The task is to determine at which share of Nb replaced by Ag the density of Nb (bcc) comes to 9.3 g/cm³ within 0.1 g/cm³. Each run is a PET-OMAD-S calculation in UPET 0.3.1. Only the settings 0, 25, 50, 75 and 100 % are open to calculation, so the search proceeds over this list alone.

A first calculation at 75 % yields 10.3 g/cm³. We are above the target and do not yet know the direction to move in, so we calculate at 25 % as well and get 9.3 g/cm³. At 25 % we obtain 9.3 g/cm³, within the tolerance of the target, and the search is complete after two runs.